Goal: find among 11 crystals of space group P3m1 one with a Young's modulus of 72.0 GPa within 10.0 GPa. Candidates are calculated one after another using PET-OMat-S+D3(BJ) in UPET.

The following table gives the volume per atom of each candidate. All values come from earlier calculations.

```
candidate     volume per atom (Å³)
HgCdTe2                      34.95
Cd3TeSeS                     29.36
YScAlN3                      11.24
ZrHf2Se5S                    23.87
Zn3HgSeS3                    21.76
HfGeSn3Se5S5                 23.21
Be3HgSeS3                    17.13
AlBN2                         8.20
Hg3Te2Se                     33.29
Zn2TeS                       23.74
In2SbAs                      31.79
```

Earlier results for crystals of space group P3m1 show a trend. Those with a larger volume per atom mostly have a lower Young's modulus. This guides the choice of the next candidate.

The first candidate is Hg3Te2Se. Its Young's modulus comes out as 33.8 GPa. The result is below the target. In2SbAs has a smaller volume per atom (31.79 Å³) and is tried next. It gives 47.5 GPa. Too low. So the next pick has a smaller volume per atom. Cd3TeSeS, with 29.36 Å³, gives 37.2 GPa. The result for Cd3TeSeS moved away from the target, against the rule of thumb. The volume per atom is not all that counts. The search goes on. As the value is too low, I went on to ZrHf2Se5S, whose volume per atom of 23.87 Å³ is smaller. The calculation gives 69.1 GPa. This is the crystal that was looked for. The search ends here.